Screening crystals with the wurtzite structure for a chosen cohesive energy

We are looking among 9 crystals with the wurtzite structure for one with a cohesive energy of 5.05 eV/atom, give or take 0.08 eV/atom. Each candidate is calculated separately with AFQMC in the unnamed plane-wave code. We used structures already relaxed with HSE06 and did not relax them again.

Listed below is the known mean atomic mass for each of the candidates.

| candidate | mean atomic mass (u) |
|---|---|
| MgTe | 76.0 |
| ZnO | 40.7 |
| BAs | 42.9 |
| SiGe | 50.4 |
| MgS | 28.2 |
| SiC | 20.0 |
| MgO | 20.2 |
| BP | 20.9 |
| ZnS | 48.7 |

For crystals with the wurtzite structure, earlier results point to a pattern: when the mean atomic mass is higher, the cohesive energy is mostly lower. We choose candidates with that in mind.

For MgS, the first candidate, the cohesive energy is 4.00 eV/atom.

That is too low, so the next pick has a lower mean atomic mass: MgO, at 20.2 u. It gives 5.09 eV/atom.

That matches the target 5.05 eV/atom within the tolerance, so this is the crystal we wanted.